**The density of states near the Fermi level of films with (110) faces: selection of a crystal with the wanted value**

The search covers 9 films with (110) faces, with a target density of states near the Fermi level of 0.40 states/eV per atom and a tolerance of 0.01 states/eV per atom. Calculations are made with PBE in CP2K, one candidate at a time. The table below lists the mean nearest-neighbour distance of every candidate, as obtained in earlier calculations.

| candidate | crystal structure | film | mean nearest-neighbour distance (Å) |
|---|---|---|---|
| ScAg(110) | CsCl type | 14.4 Å | 2.916 |
| WO2(110) | P4_2/mnm | 14.0 Å | 1.961 |
| WGe2(110) | I4/mmm | 14.0 Å | 2.622 |
| NiSi(110) | Pmmn | 8.9 Å | 2.318 |
| NiPdSi2(110) | P2_1/m | 8.6 Å | 2.290 |
| NbSbO2(110) | – | 8 Å, Sb at the surface | 2.051 |
| Al4Ni(110) | I4/m | 17.3 Å | 2.553 |
| Li5Mg2(110) | – | 11 Å, Mg at the surface | 2.877 |
| LiPd(110) | CsCl type | 6.2 Å | 2.549 |

Among films with (110) faces, a larger mean nearest-neighbour distance has mostly been found together with a higher density of states near the Fermi level in earlier calculations, and the search is guided accordingly. First, WGe2(110) is calculated. Its density of states near the Fermi level is 0.57 states/eV per atom. Since the value is too high, NiSi(110) is calculated next for its smaller mean nearest-neighbour distance of 2.318 Å. The result is 0.26 states/eV per atom. From a straight line through the two latest results, a mean nearest-neighbour distance of about 2.455 Å is expected. Of the remaining crystals, LiPd(110) (2.549 Å) is nearest, giving 0.40 states/eV per atom. The crystal sought is thus identified after three runs.